Worked example: searching crystals of space group C222 that contain arsenic for a given lattice parameter c

Among 16 crystals of space group C222 that contain arsenic, we search for one with a lattice parameter c of 5.947 Å within 0.020 Å, calculating each candidate separately with PBE in VASP 6.6.1.

Already available for each candidate is its mean atomic mass, as listed here.

```
candidate,mean atomic mass (u)
Sr2NiCu3As4,72.43
AlGa2As3,65.20
Al4Ga2SbAs4P,58.32
In3AsP2,80.22
AlGa5As6,68.76
Al3In3As4P2,65.59
AlGaIn4As6,83.79
Ga3In3As4P2,76.27
Ga3AsP2,57.67
AlGa4InAs6,72.52
Al3SbAs2,58.76
Rb2Mn3GeAs4,70.81
GaAlAs2,61.64
Al6Sb4AsP,62.90
Ga2In4As4PN,78.62
K2Ni3SiAs4,58.20
```

To guide the choice, we use a trend from earlier results for crystals of space group C222 that contain arsenic: those with a higher mean atomic mass mostly have a larger lattice parameter c.

The first candidate is Ga3AsP2, whose lattice parameter c comes out as 5.585 Å.

To bring the value up, the next candidate has a higher mean atomic mass: Sr2NiCu3As4 (72.43 u). It returns 5.948 Å.

Here we have found the crystal in question, and no further run is needed.